The task is to find which of 12 point defects in crystals that contain aluminium has a change in volume per atom of -0.67 %, within 0.10 %. The change in volume per atom is calculated for one candidate at a time, with HSE12s in the unnamed code.

The table shows the distance to the site's neighbours for each candidate. These values were obtained in earlier calculations.

```
candidate   crystal structure                      defect  mean distance to neighbours (Å)
Nb2AlC               P6_3/mmc                    12.5% Cd                           3.0089
Al3InBAs5                 R3m  Ga-doped, cell of 40 atoms                           2.4163
AlN                  wurtzite  Ni-doped, cell of 72 atoms                           1.9219
AlCuPt2                P4/mmm  Au-doped, cell of 32 atoms                           2.7605
TaAlCo2               Heusler  Ir-doped, cell of 32 atoms                           2.6487
Ti4AlRu5               P4/mmm                      25% Hf                           2.8880
AlPd                CsCl type  Au-doped, cell of 32 atoms                           2.6926
Sr3NbAl2O9              P-3m1                    16.7% La                           2.6984
Al2Pt            antifluorite  Zn-doped, cell of 24 atoms                           2.6183
AlRu                CsCl type                    12.5% Sb                           2.6047
TiAlCu2               Heusler  Nb-doped, cell of 32 atoms                           2.6543
Al3Cu2                  P-3m1  Zn-doped, cell of 30 atoms                           2.5243
```

Among point defects in crystals that contain aluminium, a larger distance to the site's neighbours mostly goes with a larger change in volume per atom. The search uses this to pick candidates.

A first calculation for Au-doped AlPd yields a change in volume per atom of 0.73 %. Too high a value calls for a smaller distance to the site's neighbours. The next candidate is Ga-doped Al3InBAs5, at 2.4163 Å. The result is -1.16 %. By a straight line through the last two points, the target lies near a distance to the site's neighbours of 2.4879 Å. Of the candidates left, Zn-doped Al3Cu2 is closest, with 2.5243 Å. It yields -0.03 %. The search ends without a match. The results so far place the wanted distance to the site's neighbours between 2.4163 Å and 2.5243 Å. None of the untried candidates has a distance to the site's neighbours in that range. The closest result is that of Ga-doped Al3InBAs5, at -1.16 %. The search used three runs in total.